# How share of Li replaced by Na controls the mean nearest-neighbour distance of LiF (rock salt)

We look for the share of Li replaced by Na that gives LiF (rock salt) a mean nearest-neighbour distance of 2.2320 Å, to within 0.0100 Å. Each run is an r2SCAN+rVV10 calculation in the unnamed code. Each run must use one of the listed settings. These are 0, 25, 75 and 100 %.

First try: 100 %. This gives 2.2856 Å. At the end of the range, the first run gave a value that is too high. That leaves settings on one side only. Next is 25 %, which gives 2.0933 Å. A straight line through the last two runs reaches the target near 79 %. The closest available setting is 75 %. It gives 2.2338 Å. This is within the tolerance. The search ends.